The goal is an effective hole mass of 1.235 mₑ, within 0.060 mₑ, among 15 crystals that contain gallium. Each candidate is calculated in turn, using PBE in VASP.

Below, each candidate is listed with its minimum direct gap from earlier calculations.

| candidate | structure | minimum direct gap (eV) |
|---|---|---|
| Ga6AsP5 | R3 | 1.1 |
| GaHgO2 | Cmmm | 1.4 |
| AlGa4P5 | I-4 | 1.9 |
| Al2GaBP4 | Cm | 0.8 |
| Ga2AsP | P2_1/m | 0.4 |
| NaGaSe2 | I4/mcm | 1.7 |
| Sc4Ga3BN8 | Pm | 2.3 |
| Ga3As2P | Imm2 | 0.6 |
| Ga2Tl2SeS3 | Pm | 1.1 |
| ScGa6InN8 | R-3m | 0.9 |
| Ga2InN3 | R3 | 0.7 |
| Sc4AlGa3N8 | P-4 | 2.7 |
| Sc2Al2GaN5 | C2/m | 1.6 |
| Zn3AlGaO6 | R3m | 1.2 |
| Ga7As5P2 | R3m | 0.5 |

The choice is guided by earlier results for crystals that contain gallium: where the minimum direct gap is larger, the effective hole mass is mostly larger as well.

The first candidate is Ga3As2P, with an effective hole mass of 0.091 mₑ.

Too low. Moving to a larger minimum direct gap, we try GaHgO2 (1.4 eV) and get 0.533 mₑ.

A linear estimate based on the last two results gives a minimum direct gap of about 2.7 eV. Of the remaining crystals, Sc4AlGa3N8 is closest at 2.7 eV, and its result is 3.917 mₑ.

The linear estimate from the last two results is a minimum direct gap of about 1.7 eV. NaGaSe2, with 1.7 eV, is nearest among those left and gives 0.638 mₑ.

A straight line through the last two results puts the target at a minimum direct gap of about 1.9 eV. Of the candidates left, AlGa4P5 comes nearest with 1.9 eV, and it gives 0.231 mₑ.

This run on AlGa4P5 went the wrong way, showing that minimum direct gap is not the only factor. We continue the search. With the result too low, we turn to Sc4Ga3BN8, which has a larger minimum direct gap (2.3 eV). Result: 1.268 mₑ.

The search is therefore over: this crystal meets 1.235 mₑ.